The search covers 15 crystals that contain yttrium. The goal is a band gap of 3.97 eV, within 0.20 eV. One by one, candidates get an optB88-vdW calculation in SIESTA.

For each candidate, the mean nearest-neighbour distance comes from earlier calculations. They are listed here.

```
candidate           structure  mean nearest-neighbour distance (Å)
CsRbY2Cd2N4              P222                                 2.51
YCI                      C2/m                                 2.27
YAlO3                     R32                                 2.03
Y3C2Br                  P-3m1                                 2.57
YZn                 CsCl type                                 3.08
NaYAsBr                P4/mmm                                 2.89
YAlO3        cubic perovskite                                 2.01
YPtBi            half-Heusler                                 2.93
YScIn2N4                   Cm                                 2.31
Y2CN2O2                 P-3m1                                 1.82
YScAlN3                  P3m1                                 2.23
SrYPb6                  Fm-3m                                 3.52
YIO                    P4/nmm                                 2.63
RbYS2                    R-3m                                 2.91
Y2ZrPbO6                  R32                                 2.13
```

A rule of thumb guides the next pick. In earlier results for crystals that contain yttrium, those with a larger mean nearest-neighbour distance mostly have a smaller band gap.

We start with YZn. The result is 0.00 eV.

The result is below the target. We turn to a crystal with a smaller mean nearest-neighbour distance: Y2CN2O2, at 1.82 Å. Its result is 3.97 eV.

So the search has found its crystal. It took two runs.